**The substitution energy of antimony-doped crystals: a screening**

The task: among 11 antimony-doped crystals, find a crystal with a substitution energy of 1.626 eV, within 0.200 eV. VASP with PBEsol calculates one candidate after another.

The table below lists the distance to the site's neighbours of every candidate, taken from earlier calculations.

| candidate | crystal structure | defect | mean distance to neighbours (Å) |
|---|---|---|---|
| ReMoTe2S2 | Imm2 | Sb-doped, cell of 24 atoms | 2.665 |
| Sc5Pb3 | P6_3/mcm | Sb-doped, cell of 32 atoms | 3.139 |
| LaSn3 | Cu3Au type | Sb-doped, cell of 32 atoms | 3.356 |
| SnSeS | Imma | Sb-doped, cell of 24 atoms | 2.651 |
| KMgF3 | cubic perovskite | Sb-doped, cell of 40 atoms | 2.230 |
| ZrHfS4 | P2_1/m | Sb-doped, cell of 24 atoms | 2.671 |
| ZnGeCS | I2_12_12_1 | Sb-doped, cell of 32 atoms | 2.557 |
| NiSi2 | fluorite | Sb-doped, cell of 24 atoms | 2.459 |
| Al3Ga4BAs4N4 | P3m1 | Sb-doped, cell of 32 atoms | 2.522 |
| Si6Ge | Cm | Sb-doped, cell of 28 atoms | 2.579 |
| AlGaInP3 | Imm2 | Sb-doped, cell of 30 atoms | 2.660 |

Earlier results for antimony-doped crystals guide the search. In these crystals, the substitution energy is mostly lower when the distance to the site's neighbours is larger.

The search starts with Sb-doped Si6Ge, whose substitution energy comes out as 0.906 eV. Too low, so we pick a crystal with a smaller distance to the site's neighbours, namely Sb-doped Al3Ga4BAs4N4 at 2.522 Å. It yields 1.754 eV. This value meets the target of 1.626 eV, so the search has found its crystal.